To locate the pressure that brings the minimum direct gap of H5C9Cl (P-1) to 0.95 eV (tolerance 0.02 eV), we carried out a series of rev-vdW-DF2 calculations with VASP 6.6.1. Structural relaxation had been carried out beforehand using r2SCAN+D3(BJ). Calculations are available only at the following settings: 0, 2, 4 and 6 GPa.

The search started at 0 GPa with a result of 1.15 eV. A value above the target at the limiting setting restricted the search to the settings on the opposite side. Accordingly, 2 GPa was chosen for the second run, and it gave 1.01 eV. Continuing in the same direction, the calculation at 4 GPa gives 0.91 eV. Neither 2 GPa nor 4 GPa, although adjacent and bracketing the target of 0.95 eV, yields a result within the tolerance. The closest is obtained with 4 GPa, at 0.91 eV. A linear estimate between the two results gives about 3.2 GPa for the point at which the target would be met.